The task is to find the biaxial strain in the (100) plane at which SiGe5N8 (I-4) has a density of 5.562 g/cm³, to within 0.010 g/cm³. Calculations with PBEsol, run in Quantum ESPRESSO 7.5, are used for this. Calculations are available only at the following settings: -4.5, -3, -1.5 and 0 %.

Starting at 0 %, the calculation gives 5.423 g/cm³. Result so far: too low. Physical basis for the next step: stretching a crystal usually lowers its density. Next setting: -1.5 %, giving 5.493 g/cm³. A straight line through the last two points puts the target near -3.0 %. We run at -3 %, the nearest available setting, and obtain 5.565 g/cm³. This meets the target of 5.562 g/cm³ within the tolerance. The search is complete.